The task is to pick, from 10 crystals that contain hafnium, one with an effective electron mass of 0.69 mₑ, allowing 0.02 mₑ either way. The effective electron mass of each candidate is calculated with PBE in CP2K 2026.2, one at a time. Before these calculations, the structures had been relaxed with another method, LDA. Earlier calculations already give the band gap of each candidate, as listed in the following table.

| candidate | structure | band gap (eV) |
|---|---|---|
| CaHfO3 | Pnma | 4.78 |
| Hf3TiSi2C6 | P31m | 0.62 |
| Zr3HfPb4S12 | Pm | 0.95 |
| ZrHf3Te2S2O4 | P1 | 1.74 |
| ZrHfW2O10 | P1 | 2.17 |
| ZrHfTeSO2 | P2_1 | 1.76 |
| Sr2ZrHfS4O2 | C2/m | 0.93 |
| BaSrHf2O6 | Fm-3m | 3.86 |
| ZrHf3Pb4S12 | Pm | 0.98 |
| ZrHf2Si2SnO12 | C2 | 4.02 |

Among crystals that contain hafnium, earlier results show that the effective electron mass is mostly larger when the band gap is larger. This guided which candidate we tried.

We start with ZrHfW2O10. Its effective electron mass is 1.28 mₑ.

This is too high, so we next take a crystal with a smaller band gap: Hf3TiSi2C6, whose band gap is 0.62 eV. It gives 0.37 mₑ.

A linear estimate from the last two results points to a band gap of roughly 1.17 eV. Among the crystals not yet calculated, ZrHf3Pb4S12 is nearest at 0.98 eV, and we obtain 0.69 mₑ.

That matches the target of 0.69 mₑ, and so this crystal is the one sought. The search took three runs in total.